The aim was to find the pressure at which the lattice parameter a of ZnTe (zinc blende) reached 5.983 Å, within 0.004 Å. This was done with PBEsol calculations in GPAW 26.7.0. Only the settings 0, 0.5, 1, 1.5 and 2 GPa were available for the runs.

The search began at 0.5 GPa, which gave 6.035 Å.

Because pressure usually shortens the lattice parameters, and the value obtained so far was too high, the appropriate next setting was 1.5 GPa. It gave 5.999 Å.

A straight line through the last two runs reached the target at about 1.94 GPa. The nearest available setting was 2 GPa, which gave 5.982 Å.

The result lay within the tolerance of the target, so the search for 5.983 Å was complete after three runs.

For reference, the runs were gathered in the following table in chronological order.

```
pressure (GPa),a (Å)
0.5,6.035
1.5,5.999
2,5.982
```